# Picking a crystal by its effective electron mass from crystals that contain tin

Among 10 crystals that contain tin, which one has an effective electron mass of 0.414 mₑ, within 0.020 mₑ? I find out with r2SCAN calculations in VASP 6.6.1, one crystal at a time. I took crystal structures that had already been relaxed with LDA.

For each candidate, the band gap is known from earlier work, and I collect the values in the following table.

```
candidate,structure,band gap (eV)
Hf4TiSi2SnO16,P-4m2,4.490
Ca2ZrSnO6,P4/mmm,4.549
SnC2O6,C222,2.431
SrSnS2,P2_1/c,1.314
ZrHf2Si2SnO12,C2,4.487
BaCaSn2O6,P4/mmm,2.508
ZrSnPb2O6,R3m,3.504
Ge5SnN8,I-4,2.077
K2SnCl6,Fm-3m,2.812
ZrSnPb2O6,P4mm,2.816
```

In earlier results for crystals that contain tin, the band gap and the effective electron mass mostly rise together: a larger band gap usually means a larger effective electron mass. I let this guide the search.

1. The first candidate is Hf4TiSi2SnO16, and its effective electron mass comes out as 0.758 mₑ.
2. The result is above the target. I therefore choose K2SnCl6, with a smaller band gap of 2.812 eV, and get 0.405 mₑ.

This is the crystal I was after, which ends the search.